Among 14 crystals of space group P2/m, the aim was to find one with a Debye temperature of 211.22 K, within 20.00 K. Each candidate was calculated separately with MACE-MPA-0 in MACE 0.3.16.

Before the search, the mean nearest-neighbour distance of each candidate was collected from earlier calculations:

```
candidate     mean nearest-neighbour distance (Å)
Ni3Cu2Ag3Sn4                                 2.60
Co8PdRu                                      2.47
AgAu2Pt                                      2.86
ScAl2InN4                                    2.13
NiPtMo2                                      2.70
HfMoTe2Se2                                   2.67
Al6Co2RhRu3                                  2.53
GaInCu2O4                                    1.92
CoCu2Pt                                      2.61
Hf2TiCrN4                                    2.16
ZrNb3                                        2.84
LiMgGa2                                      2.83
Hf2TiVN4                                     2.17
Hf3GeO8                                      2.01
```

Since earlier results for crystals of space group P2/m mostly paired a larger mean nearest-neighbour distance with a lower Debye temperature, this was used to decide which candidate to try.

For the first candidate, Hf2TiVN4, the Debye temperature was 523.41 K.

This was too high, so a crystal with a larger mean nearest-neighbour distance was chosen next: NiPtMo2, whose mean nearest-neighbour distance was 2.70 Å. It gave 319.43 K.

Because the result was too high, the search turned to a larger mean nearest-neighbour distance. AgAu2Pt, with a mean nearest-neighbour distance of 2.86 Å, gave 186.88 K.

A linear estimate from the last two results placed the target at a mean nearest-neighbour distance of about 2.83 Å. The nearest candidate left was LiMgGa2 (2.83 Å), which gave 279.58 K.

To bring the value down, a candidate with a larger mean nearest-neighbour distance was needed. The choice was ZrNb3, at 2.84 Å, and its result was 206.01 K.

This crystal was therefore the one sought, found after five runs.